The aim of this search is to find the pressure at which the mean nearest-neighbour distance of Ge5C7 (Cm) reaches 1.741 Å, within 0.001 Å. The question is answered with r2SCAN calculations in the unnamed code. Runs can be carried out only at 0, 2, 4 and 6 GPa, so the answer has to be found among these settings.

The first calculation, at 0 GPa, gives 1.758 Å.

So far the value is too high. Since pressure usually brings the atoms closer together, the next setting should lie on the side that corrects this, and 4 GPa was chosen. It gave 1.741 Å.

This result lies close enough to the target, so no further runs are needed.